To find which of 14 films with (0001) faces that contain oxygen reaches an ionisation energy of 7.85 eV within 0.10 eV, the candidates are calculated one by one with HSE06@PBE in GPAW. All calculations start from structures relaxed earlier with PBEsol.

For each candidate, the band gap is already known from earlier calculations and is given in the following table.

```
candidate,crystal structure,film,band gap (eV)
Mg2Pt3O8(0001),R-3m,9.7 Å,3.539
Al5InO9(0001),–,"13 Å, In at the surface",3.614
Se2C5O8(0001),–,"8 Å, Se at the surface",2.644
In2O3(0001),R-3c,4.9 Å,2.659
Ga3NO3(0001),P6_3/m,7.8 Å,2.065
Y3GaO6(0001),–,"10 Å, Ga at the surface",5.523
MgSnO3(0001),R-3,18.8 Å,4.542
GeO2(0001),P3_221,15.2 Å,5.368
Y2O3(0001),–,"10 Å, Y at the surface",3.805
AlGaO3(0001),R-3,8.8 Å,5.520
YOF(0001),R-3m,6.3 Å,6.246
Al3InO6(0001),–,"9 Å, In at the surface",3.595
Al2O3(0001),R-3c,8.7 Å,6.511
GaInO3(0001),R-3,14.1 Å,3.302
```

Within films with (0001) faces that contain oxygen, earlier results show that the ionisation energy is mostly higher where the band gap is larger. This tendency guides the selection. For In2O3(0001), the first candidate, the ionisation energy comes out as 6.78 eV. Next comes Y2O3(0001), chosen for its larger band gap of 3.805 eV because the last result was too low, and it yields 4.79 eV. Contrary to expectation, the value for Y2O3(0001) moves away from the target. Clearly band gap is not the only factor, and the search continues. To bring the value up, the next candidate is Al2O3(0001), whose band gap is larger at 6.511 eV. The result is 7.91 eV. This crystal is therefore the one that was sought.